Calculations with PBE in VASP determine the biaxial strain in the (11-20) plane that brings the volume per atom of KNiP3O9 (R3) to 15.10 Å³ within 0.04 Å³. The available settings are limited to -1.5, -0.75, 0, +0.75 and +1.5 %.

At -1.5 %: 14.86 Å³.
As stretching a crystal usually gives it more volume, a value that is too low points to -0.75 %. That run gives 15.03 Å³.
The step helped but not enough. Continuing to 0 % gives 15.21 Å³.
Between -0.75 % and 0 % the result passes 15.10 Å³, but neither setting is close enough. Best available: -0.75 %, 15.03 Å³. Estimated crossing by linear interpolation: about -0.46 %.

The runs described above, in order:

```
strain (%),volume per atom (Å³)
-1.5,14.86
-0.75,15.03
0,15.21
```